For CdZnS2 (P-4m2), the phonon-limited electron mobility at 300 K normal to the strained plane should reach 395.17 cm²/(V s), give or take 0.50 cm²/(V s). The setting varied is the biaxial strain in the (001) plane, and each run uses PBEsol in Quantum ESPRESSO. The mobility also draws on other calculations: HSE06 bands from VASP, and GGA electron–phonon couplings from Quantum ESPRESSO. Runs are available only at the following settings: -0.5, 0, +0.5 and +1 %.

A first run at 0 % yields 400.70 cm²/(V s). Since the result lies above the target and one run says nothing about the trend, a second run is made at +1 %. It yields 392.77 cm²/(V s). From a straight line through the two latest results, the target should be reached at roughly +0.70 %. At +0.5 %, the nearest setting available, the result is 395.05 cm²/(V s). That is within the tolerance of the target, so the search ends after three runs in total.

Here is the full list of runs, kept in the order in which they were made.

```
strain (%)	phonon-limited electron mobility at 300 K normal to the strained plane (cm²/(V s))
0	400.70
1	392.77
0.5	395.05
```